Which of 13 crystals of space group Pm has a maximum zone-centre phonon frequency without LO shift of 815.0 cm⁻¹, within 20.0 cm⁻¹? Maximum zone-centre phonon frequency without LO shift is calculated one candidate at a time with MACE-MPA-0 in MACE 0.3.16.

Each candidate already has a calculated mean nearest-neighbour distance, listed below.

| candidate | mean nearest-neighbour distance (Å) |
|---|---|
| Fe3Ni3AsP2 | 2.279 |
| MnFe2NiB4 | 1.948 |
| CoCuSiGe | 2.322 |
| Ti7CoSi8 | 2.446 |
| NaLiHf4Bi2O12 | 2.129 |
| ZnGa2In2CdO8 | 2.034 |
| Al4Ga4As5N3 | 2.149 |
| LaYScBiO6 | 2.165 |
| IrRu3Si4 | 2.447 |
| Co3NiGe2 | 2.376 |
| Sc4GaIn3N8 | 2.243 |
| Si4GeSnN8 | 1.766 |
| Ge2SnN4 | 1.891 |

For crystals of space group Pm, earlier results link a larger mean nearest-neighbour distance mostly to a lower maximum zone-centre phonon frequency without LO shift, which guides the next choice.

Start with IrRu3Si4. Its maximum zone-centre phonon frequency without LO shift is 401.8 cm⁻¹. That is too low, so the next candidate has a smaller mean nearest-neighbour distance: ZnGa2In2CdO8, with 2.034 Å. It gives 588.4 cm⁻¹. The result is too low, so Si4GeSnN8 follows, its mean nearest-neighbour distance smaller at 1.766 Å. Result 971.3 cm⁻¹. By a straight line through the last two points, the target lies near 1.875 Å in mean nearest-neighbour distance. Ge2SnN4 (1.891 Å) is nearest and gives 806.3 cm⁻¹. It is within tolerance, so this is the crystal sought.